Among 14 crystals that contain magnesium, which one reaches a band gap of 3.85 eV within 0.20 eV? HSE06 calculations in the unnamed code test one candidate at a time. Relaxation of the crystal structures was done first, with r2SCAN. The mean atomic mass of the candidates, known in advance, is listed below.

```
candidate             mean atomic mass (u)
MgSiO3 (Imm2)                        20.08
Ca2MgS3 (Cc)                         33.44
Mg2ZnCd3O6 (Cm)                      45.60
SrMg2InGe (I4mm)                     64.74
Sr2CaMgCu4Sb4 (C2/m)                 81.74
MgSiAs2 (I-42d)                      50.56
Mg3SnTe2S2 (P4/mmm)                  63.87
Mg2Cd3Te5 (R3m)                     102.38
MgGa3Ni4 (R-3m)                      58.53
MgC2 (P4_2/mnm)                      16.11
Mg5ZnTe6 (P-31m)                     79.38
Mg2Ge (antifluorite)                 40.41
Mg2TaAlO6 (Fm-3m)                    35.25
MgNbPt2 (P4/mmm)                    126.84
```

Among crystals that contain magnesium, a higher mean atomic mass has mostly gone with a smaller band gap in earlier results, and the search uses this as a guide.

The calculation for Mg2ZnCd3O6 comes first and yields 1.82 eV. Too low, so the search moves to a lower mean atomic mass. The choice is MgC2, with 16.11 u, which gives 3.77 eV. This is the crystal that was looked for, and the search stops here.